## Search among crystals of space group P6_3mc for a crystal with a given elastic constant C11

Among 15 crystals of space group P6_3mc, a crystal with an elastic constant C11 of 44 GPa, within 10 GPa, was sought. Candidates were calculated one after another using PET-MAD-S 1.6 in UPET.

Earlier calculations had already given volume per atom for every candidate. These values are listed below.

```
candidate  volume per atom (Å³)
ScAuC                    15.102
LiCSN                    20.504
TiGeC2                   12.587
SiGe                     21.407
NaZnP                    21.866
ZnHgSe2                  26.063
NaSnP                    25.232
TiSi2C3                  11.228
Ti2WSiC2                 11.919
SiSnC2                   13.161
K6ZnTe4                  38.800
H4NF                     10.042
CsSnAs                   36.134
NaHgP                    25.419
NaCdP                    25.264
```

For crystals of space group P6_3mc, earlier results indicated that elastic constant C11 mostly fell as volume per atom rose, with a larger volume per atom giving a lower elastic constant C11. Candidates were chosen accordingly. For the first candidate, ScAuC, the calculated elastic constant C11 was 146 GPa. The result was above the target, so the next candidate had a larger volume per atom. This was NaZnP (21.866 Å³), which gave 128 GPa. Being too high, the value called for a crystal with a larger volume per atom. ZnHgSe2, at 26.063 Å³, was chosen and gave 75 GPa. Since the last result exceeded the target, CsSnAs was tried next, as its volume per atom of 36.134 Å³ was larger. It gave 40 GPa. This crystal was within the tolerance of the target, and the search ended after four runs.